Biaxial strain in the (111) plane needed for a chosen volume per atom in MnNi3 (Cu3Au type)

Goal: find the biaxial strain in the (111) plane that gives MnNi3 (Cu3Au type) a volume per atom of 10.915 Å³, to within 0.010 Å³. Each run is a PBEsol calculation in VASP. The search is limited to -0.5, 0, +0.5 and +1 %. Runs at other settings are not possible.

We start at 0 %. The result is 10.762 Å³.

Because stretching a crystal usually gives it more volume, a result that is too low calls for a move toward +0.5 %. That run gives 10.840 Å³.

A straight line through the last two points gives about +0.98 %. The nearest available setting is +1 %. It yields 10.919 Å³.

That matches 10.915 Å³ within the tolerance, and the search is done.